### Screening crystals of space group Im-3m for a target transverse speed of sound

There are 12 crystals of space group Im-3m. We need one with a transverse speed of sound of 3.44 km/s within 0.10 km/s. Each candidate is run separately with PET-MAD-S 1.6 in UPET.

Earlier runs already give the volume per atom for all candidates. See the table.

<table>
<tr><th>candidate</th><th>volume per atom (Å³)</th></tr>
<tr><td>Th4As3P</td><td>23.68</td></tr>
<tr><td>Al4Rh3Ru</td><td>13.26</td></tr>
<tr><td>Al4RhRu3</td><td>13.25</td></tr>
<tr><td>NbV3Rh12</td><td>13.69</td></tr>
<tr><td>Al4Co3Ru</td><td>11.88</td></tr>
<tr><td>Cs3RbAu4</td><td>37.48</td></tr>
<tr><td>Cs3RbCl4</td><td>34.48</td></tr>
<tr><td>Al4CoRu3</td><td>12.85</td></tr>
<tr><td>ZrV3Rh12</td><td>13.86</td></tr>
<tr><td>Sc4Cu3Au</td><td>17.77</td></tr>
<tr><td>Cs3RbI4</td><td>47.48</td></tr>
<tr><td>Ta3W5</td><td>16.62</td></tr>
</table>

Earlier results for crystals of space group Im-3m show that a larger volume per atom mostly goes with a lower transverse speed of sound. This guides the choice. First candidate: Ta3W5. Its transverse speed of sound is 2.12 km/s. The value falls short. A crystal with a smaller volume per atom should help. Al4Co3Ru, at 11.88 Å³, gives 4.57 km/s. A linear estimate puts the target at about 14.07 Å³ in volume per atom. The nearest candidate left is ZrV3Rh12, with 13.86 Å³. Result: 3.46 km/s. This crystal fits the target 3.44 km/s. The search ends here, after three runs.